# Determination of the pressure at which Si3Ge (C2/m) attains a target lattice parameter b

The question addressed was at which pressure the lattice parameter b of Si3Ge (C2/m) attains 3.881 Å, within 0.003 Å. It was answered by PET-OMat-S calculations performed with UPET 0.3.1. Runs are available at 0, 1, 2, 3 and 4 GPa only.

A first calculation was made at 0 GPa, yielding 3.912 Å.

So far the result is too high. It is known that pressure usually shortens the lattice parameters. Accordingly, 1 GPa is chosen as the next setting, and 3.896 Å is obtained.

According to a straight line through the last two runs, the target lies at about 1.9 GPa. The closest setting available, 2 GPa, gave 3.881 Å.

This lies within the tolerance, and the search is ended.